**Locating a crystal of specified elastic constant C33 among crystals of space group P6_3/mmc**

This entry seeks a crystal with an elastic constant C33 of 198.66 GPa, within 9.00 GPa, among 10 crystals of space group P6_3/mmc. Each candidate is calculated in turn with PET-OMAD-S, using UPET 0.3.1. The following table gives, for each candidate, the mean nearest-neighbour distance as found in earlier calculations.

```
candidate  mean nearest-neighbour distance (Å)
Ag3Pt                                    2.817
LiMgSn                                   2.923
CsNa2                                    4.039
K3P                                      3.262
Li2CuP                                   2.420
MoN2                                     1.603
Li2CuAs                                  2.491
Au                                       2.865
Li2CuSb                                  2.633
YAgO2                                    2.093
```

In earlier results for crystals of space group P6_3/mmc, those with a larger mean nearest-neighbour distance have mostly shown a lower elastic constant C33. The search makes use of this.

The first calculation, for K3P, yields 33.02 GPa. The result falls short of the target. The next candidate is therefore Ag3Pt, whose mean nearest-neighbour distance is smaller at 2.817 Å, and it yields 245.80 GPa. Linear estimation from the last two results points to a mean nearest-neighbour distance near 2.916 Å. LiMgSn, whose mean nearest-neighbour distance is 2.923 Å, is the closest left, and it gives 69.07 GPa. The value lies below the target, so Au, whose mean nearest-neighbour distance of 2.865 Å is smaller, is calculated next, giving 194.80 GPa. This crystal meets the target within the tolerance and is the one sought, found after four runs.